Finding which of the films with (110) faces reach a wanted ionisation energy

The question is which of 14 films with (110) faces has an ionisation energy within 0.10 eV of 6.56 eV. Calculations with LDA in SIESTA 5.4.2 are made for one candidate after another. The crystal structures had been relaxed with PBE before these calculations.

The table below lists the band gap for each candidate. The values come from earlier calculations.

```
candidate,crystal structure,film,band gap (eV)
SiC(110),zinc blende,"6.2 Å, H-capped",2.426
GeSe2(110),I-42d,8.6 Å,1.405
MgSiN2(110),I-42d,8.2 Å,2.504
HfSiO4(110),I4_1/amd,9.4 Å,4.189
Sc3InN4(110),P4/mmm,11.4 Å,0.806
MgO(110),–,"14 Å, Mg at the surface",2.114
MgSnAs2(110),I-42d,6.5 Å,0.490
In2Ge2O7(110),C2/m,15.9 Å,1.217
Pb6Te2SeS3(110),P2/m,3.8 Å,0.280
GeSn(110),zinc blende,"8.8 Å, H-capped",0.507
ZrHfO4(110),I4_1/a,3.6 Å,3.609
Mg7Zn2O9(110),–,"14 Å, Zn at the surface",1.192
Na2LiGaAs2(110),Cmce,4.6 Å,0.780
MgCO3(110),Pnma,4.7 Å,3.942
```

Among films with (110) faces, a larger band gap mostly goes with a higher ionisation energy, as earlier results show. The search uses this to choose the next candidate. The search starts with MgCO3(110), which gives 6.81 eV. The result is above the target. The next candidate, ZrHfO4(110), has a smaller band gap of 3.609 eV and gives 6.50 eV. With 6.50 eV, ZrHfO4(110) lies within the tolerance. This took two runs.